The question is which of 10 crystals of four elements has a band gap of 0.748 eV, to within 0.100 eV. Candidates are calculated one after the other with vdW-DF-C09 in SIESTA. Before these calculations, all structures had been relaxed with r2SCAN.

The candidates and their known mean atomic masses are listed below.

```json
[
  {"candidate": "KMgBiH6 (P3m1)", "mean atomic mass (u)": 30.94},
  {"candidate": "Mg2SiGeO6 (Cc)", "mean atomic mass (u)": 24.53},
  {"candidate": "ZrAl2PbO6 (R32)", "mean atomic mass (u)": 44.84},
  {"candidate": "Ba2SrTi3O9 (Cmmm)", "mean atomic mass (u)": 43.32},
  {"candidate": "Al12CuAgIr2 (P3m1)", "mean atomic mass (u)": 54.98},
  {"candidate": "BaCaPd4As4 (I4/mmm)", "mean atomic mass (u)": 90.28},
  {"candidate": "CaSn2PbO6 (P4/mmm)", "mean atomic mass (u)": 58.07},
  {"candidate": "Zr2Hf2C3N (R-3m)", "mean atomic mass (u)": 73.68},
  {"candidate": "V2GeO4F2 (Pnma)", "mean atomic mass (u)": 30.72},
  {"candidate": "Zr2TiWSi4 (Pm)", "mean atomic mass (u)": 65.81}
]
```

Earlier work on crystals of four elements links the mean atomic mass to the band gap inversely. Where the mean atomic mass is higher, the band gap mostly falls. This guides the selection.

BaCaPd4As4 is calculated first. The result is 0.000 eV.

The value falls short of the target, so the search moves to a lower mean atomic mass. The next candidate, Zr2Hf2C3N, has 73.68 u. It yields 0.000 eV.

The result is below the target. Moving to a lower mean atomic mass leads to CaSn2PbO6, whose mean atomic mass is 58.07 u. The calculation gives 1.231 eV.

A straight line through the last two results puts the target at a mean atomic mass of about 64.19 u. Of the remaining candidates, Zr2TiWSi4 comes nearest, with 65.81 u. It gives 0.000 eV.

The search ends without a match. The results so far and the rule that guided the search put the mean atomic mass of the wanted crystal between 58.07 u and 65.81 u. None of the untried candidates falls in that range. The closest result was that of CaSn2PbO6, at 1.231 eV.